Tuning the strain normal to the plane of Cd4TeSe2S (Pm) by biaxial strain in the (001) plane

This entry seeks the biaxial strain in the (001) plane at which Cd4TeSe2S (Pm) has a strain normal to the plane of 1.1 %. A deviation of 0.2 % is accepted. The runs use PET-MAD-S 1.6 in UPET. The permitted settings are -2, -1, +1 and +2 %. Runs at other settings are not possible.

At -2 % the result is 2.2 %.

It is known that a crystal that is stretched in a plane usually gets thinner across it. The value reached so far is too high. The next run therefore uses +1 %. Its result is -1.1 %.

A straight line through the last two runs reaches the target at about -1.0 %. The nearest available setting is -1 %. It gives 1.1 %.

This meets the target. The answer is -1 %, with a value of 1.1 %. The search took three runs.

All runs described above appear in the following table. They are given in the order of execution.

```
strain (%)  normal strain (%)
-2                        2.2
1                        -1.1
-1                        1.1
```